## Finding a crystal with a chosen change in volume per atom among bismuth-doped crystals

Among 8 bismuth-doped crystals, which one reaches a change in volume per atom of 2.3 %, within 0.2 %? We calculate the change in volume per atom with PET-OMAD-S in UPET, candidate by candidate. Previous calculations already give one property for each candidate. That property is the distance to the site's neighbours. The table shows it.

| candidate | crystal structure | defect | mean distance to neighbours (Å) |
|---|---|---|---|
| HgTe | P3_121 | Bi-doped, cell of 24 atoms | 2.9145 |
| In4Sn3Pb | I-42m | Bi-doped, cell of 32 atoms | 3.1372 |
| TaNbW2C4 | P3m1 | Bi-doped, cell of 32 atoms | 2.3955 |
| Cu3SbSe4 | Pmn2_1 | Bi-doped, cell of 32 atoms | 2.7385 |
| ZrTi2N3 | Immm | Bi-doped, cell of 30 atoms | 2.3568 |
| Ag5Pb2O6 | P-31m | Bi-doped, cell of 26 atoms | 2.3187 |
| Si2Ge3Sn | P3m1 | Bi-doped, cell of 24 atoms | 2.7394 |
| Pb2SeS | R-3m | Bi-doped, +1.5% biaxial strain in the (0001) plane, cell of 28 atoms | 2.9035 |

Among bismuth-doped crystals, a larger distance to the site's neighbours mostly goes with a smaller change in volume per atom. Earlier results show this. It guides which candidate to try next.

We start with Bi-doped Pb2SeS. The result is -0.4 %.

The result is too low. Bi-doped TaNbW2C4 has a smaller distance to the site's neighbours, namely 2.3955 Å. It comes out at 2.8 %.

The last result is too high. So the next candidate has a larger distance to the site's neighbours: Bi-doped Cu3SbSe4, at 2.7385 Å. It gives 1.3 %.

The search ends here without a match. From the results so far and the rule that guided the search, the wanted crystal should have a distance to the site's neighbours between 2.3955 Å and 2.7385 Å. None of the untried candidates has a distance to the site's neighbours in that range. The closest result was that of Bi-doped TaNbW2C4, at 2.8 %.